This entry records a search for the share of S replaced by Se at which LaS (rock salt) attains a volume per atom of 24.70 Å³ to within 0.10 Å³, using PBEsol in VASP 6.6.1. For this question the available runs cover 0, 25, 50, 75 and 100 % only.

A first calculation at 50 % returns 25.88 Å³.

The value lies above the target. With only one point it is unclear in which direction to move, so the next run is at 100 %. It gives 27.25 Å³.

A straight line through the last two runs reaches the target at about 7 %. The nearest available setting is 0 %, which gives 24.43 Å³.

As the target sits between the results at 0 % and 50 %, the next calculation uses 25 % from within that range, with the result 25.16 Å³.

Between the neighbouring settings 0 % and 25 % the result passes the target of 24.70 Å³, but neither of them lands within the tolerance. The best available is 0 %, which gives 24.43 Å³, and a straight line drawn between the two results meets the target at about 9 %.